**Picking a crystal by its electron affinity from among films with (001) faces**

The task: find among 14 films with (001) faces one whose electron affinity is 3.61 eV, within 0.10 eV. I worked through the candidates one at a time with PBEsol in GPAW 26.7.0. I started from earlier calculations, which provide the band gap of every candidate, as listed below.

| candidate | crystal structure | film | band gap (eV) |
|---|---|---|---|
| BiAsO4(001) | I4_1/a | 8.7 Å | 2.647 |
| CsSrBr3(001) | Pnma | 4.0 Å | 3.861 |
| HfPbO3(001) | Pnma | 5.8 Å | 3.555 |
| KCl(001) | rock salt | 9.4 Å | 5.020 |
| SrMgO2(001) | Pnma | 10.8 Å | 2.901 |
| CaTiO3(001) | Pnma | 10.7 Å | 2.768 |
| SiGe(001) | C2/m | 6.7 Å, H-capped | 1.404 |
| SrH2(001) | Pnma | 10.8 Å | 2.821 |
| Si3Ge(001) | P2/m | 20.1 Å, H-capped | 0.435 |
| CsI(001) | rock salt | 11.4 Å | 3.946 |
| NaClO4(001) | Cmcm | 10.7 Å | 5.633 |
| Ca3Mo3Se4O8(001) | – | 8 Å, Se at the surface | 0.925 |
| Na3PS4(001) | I-43m | 13.8 Å | 2.379 |
| BaSe(001) | rock salt | 9.8 Å | 1.806 |

In earlier results for films with (001) faces, a larger band gap is mostly paired with a smaller electron affinity. I used that pattern to decide which candidate to try.

The first candidate is CsSrBr3(001), and its electron affinity comes out as 2.22 eV. Since the value is too low, I chose Na3PS4(001), with a band gap of 2.379 eV, which is smaller. The result is 3.36 eV. Fitting a straight line to the last two results suggests a band gap of about 2.054 eV. The nearest remaining candidate, BaSe(001) with 1.806 eV, gives 2.45 eV. Against the rule of thumb, the result for BaSe(001) drifted away from the target. The band gap alone does not decide, and I went on. Since the value is too low, I chose Si3Ge(001), with a band gap of 0.435 eV, which is smaller. The result is 3.87 eV. The linear estimate from the last two results is a band gap of about 0.686 eV. Ca3Mo3Se4O8(001), with 0.925 eV, is nearest among those left and gives 4.82 eV. The result for Ca3Mo3Se4O8(001) moved away from the target, against the rule of thumb, so the band gap is not all that counts. I carried on with the search. Since the value is too high, I chose SiGe(001), with a band gap of 1.404 eV, which is larger. The result is 3.57 eV. This is the crystal I was looking for, and the search ends after six runs.